## Screening crystals of space group P6_3/mmc for elastic constant C11

The aim is a crystal among 13 crystals of space group P6_3/mmc whose elastic constant C11 is 85.08 GPa, within 10.00 GPa. The elastic constant C11 is obtained with SevenNet-0 in SevenNet for one candidate after another. Earlier calculations give the mean nearest-neighbour distance for every candidate, as listed below.

| candidate | mean nearest-neighbour distance (Å) |
|---|---|
| InAuPd | 2.7582 |
| AlInTe3 | 2.8140 |
| Zr2GaC | 2.4829 |
| Sc2Zn2O5 | 2.0196 |
| Zr2SnC | 2.5204 |
| Mn2Mo | 2.4511 |
| Zn3Pt2 | 2.5889 |
| LiTaTe2 | 2.8539 |
| Zr2InC | 2.5318 |
| TiMo2N | 2.2963 |
| Na2Te | 3.1961 |
| BaZrTe3 | 3.1089 |
| ZrNi2Sb | 2.6128 |

Among crystals of space group P6_3/mmc, a larger mean nearest-neighbour distance has mostly gone with a lower elastic constant C11 in earlier results. The search uses this to pick the next candidate.

InAuPd comes first and gives an elastic constant C11 of 116.50 GPa. The result exceeds the target. LiTaTe2, whose mean nearest-neighbour distance is larger at 2.8539 Å, follows and gives 76.98 GPa. This is the crystal that was looked for, and the search ends.